Tuning the lattice parameter c of SiS2 (Ibam) by share of S replaced by Te

Using r2SCAN+D3(BJ) in VASP, we looked for the share of S replaced by Te at which the lattice parameter c of SiS2 (Ibam) comes to 5.958 Å, allowing a deviation of 0.060 Å. Calculations are available only at 0, 12.5, 50, 75 and 100 %, so the answer is limited to these settings.

At 12.5 %, the starting point, the result is 5.567 Å. This is too low, and since one run does not show which way to go, we made a second run at 75 %, which gives 6.345 Å.

A linear estimate from the last two runs points to about 44 %. We used 50 %, as near to this as possible, and found 5.952 Å. The result falls within the tolerance, so no further runs are needed. In total the search took three runs.